### Searching among point defects in crystals that contain silicon for a chosen maximum gap near the Fermi level

The question here is which of 13 point defects in crystals that contain silicon has a maximum gap near the Fermi level of 3.65 eV, to within 0.10 eV. I calculated the maximum gap near the Fermi level of the candidates one after another with PBE, using GPAW.

Earlier calculations provide the distance to the site's neighbours for each of the candidates. These values are collected in the table below.

```
candidate      crystal structure                                                                defect  mean distance to neighbours (Å)
BaAlSiH                     P3m1                     11.1% P, +0.5% biaxial strain in the (0001) plane                            2.542
SiGe                          Cm                                            Sb-doped, cell of 36 atoms                            2.641
Si3Ge2                      R-3m                                             P-doped, cell of 30 atoms                            2.417
Si5Ge                       P2/m                                                                  5% B                            2.078
Si2Ge                         Cm                                            As-doped, cell of 36 atoms                            2.460
BaNa2Si4                    Ima2                                            Ca-doped, cell of 28 atoms                            3.559
Zr2Hf2Si4Se3S               I4mm                                            As-doped, cell of 48 atoms                            2.716
Si4Ge                         Cm                                                                25% Ga                            2.446
Si5SnC6                     P3m1                                            In-doped, cell of 36 atoms                            2.188
SiGeO4                       I-4  In-doped, +2.25% biaxial strain in the (001) plane, cell of 24 atoms                            2.031
SiO2                          C2                                             N-doped, cell of 24 atoms                            1.688
Si5Ge3                        Cm                                            Ga-doped, cell of 32 atoms                            2.436
Si4GeC5                    I-4m2                                            Sb-doped, cell of 50 atoms                            2.083
```

Among point defects in crystals that contain silicon, a larger distance to the site's neighbours has in earlier calculations mostly gone together with a smaller maximum gap near the Fermi level, and I relied on this to choose the next candidate.

1. I began with BaAlSiH with 11.1% P and found a maximum gap near the Fermi level of 0.66 eV.
2. The result lies below the target, which calls for a smaller distance to the site's neighbours. I took N-doped SiO2, at 1.688 Å, and its calculation gave 3.82 eV.
3. With the result too high, I selected In-doped SiGeO4, which has a larger distance to the site's neighbours of 2.031 Å. It yielded 3.65 eV.

This crystal is therefore the one I was looking for.